The aim was to find which of 12 point defects in crystals that contain antimony has a change in volume per atom of -1.266 % to within 0.100 %. Candidates were calculated one after another with UPET at the PET-MAD-S 1.6 level. The distance to the site's neighbours of each candidate, as known from earlier calculations, is listed in the following table.

```
candidate,crystal structure,defect,mean distance to neighbours (Å)
Al2InBSb4,R3m,"Be-doped, cell of 32 atoms",2.5693
Al3GaSb4,R3m,"Si-doped, cell of 32 atoms",2.4674
Ga4SbAs2P,R3m,25% Si,2.4234
LaPd2Sb2,P4/nmm,"Sr-doped, cell of 30 atoms",3.5978
In2SbP,P-4m2,6.25% Sn,2.6981
Al2InSb3,Cm,"Ge-doped, cell of 24 atoms",2.7277
GaInSb2,Cm,"Pb-doped, cell of 32 atoms",3.1905
Ga3SbAs2,P3m1,"S-doped, cell of 36 atoms",2.5059
AlIn5Sb6,Pmm2,"Si-doped, cell of 24 atoms",2.5520
Cs3Sb2Cl9,P321,"S-doped, cell of 28 atoms",2.5327
Al3Ga3Sb2P4,Pmm2,8.33% Ge,2.4994
LiLaSb2,P4/nmm,"Ca-doped, cell of 32 atoms",3.4545
```

Among point defects in crystals that contain antimony, a larger distance to the site's neighbours has been found in earlier results to go mostly with a larger change in volume per atom, and the selection was guided accordingly.

1. The calculation for Ca-doped LiLaSb2, chosen as the first candidate, yielded -0.158 %.
2. This result is too high, so a crystal with a smaller distance to the site's neighbours was chosen next: Ge-doped Al2InSb3, whose distance to the site's neighbours is 2.7277 Å. It gave 0.109 %.
3. The value for Ge-doped Al2InSb3 runs against the assumed trend and lies further from the target, which shows that more than the distance to the site's neighbours is involved. Further candidates were considered. Since the value exceeded the target, Si-doped Al3GaSb4, with a smaller distance to the site's neighbours of 2.4674 Å, was calculated next, yielding -1.545 %.
4. A straight line through the last two results put the target at a distance to the site's neighbours of about 2.5113 Å. Of the candidates left, S-doped Ga3SbAs2 came nearest, at 2.5059 Å, and gave -1.269 %.

With this value, the crystal sought was found, and no further candidates were examined.